We want the volume per atom of Ga3AlN4 (P3m1) to come to 11.063 Å³, within 0.010 Å³, by changing the strain along [0001] under uniaxial stress. Calculations with PBEsol+D3 in SIESTA show when it does. Keep in mind that runs can be done at -1.6, -0.8, 0, +0.8 and +1.6 % and nowhere in between.

At +1.6 %, the first result is 11.232 Å³. Because stretching a crystal usually gives it more volume, a value that is too high points to +0.8 %. That run gives 11.177 Å³. From the last two runs, a linear estimate puts the target at about -0.86 %. At -0.8 %, the nearest available setting, the result is 11.069 Å³. This meets the target within the tolerance, and the search ends.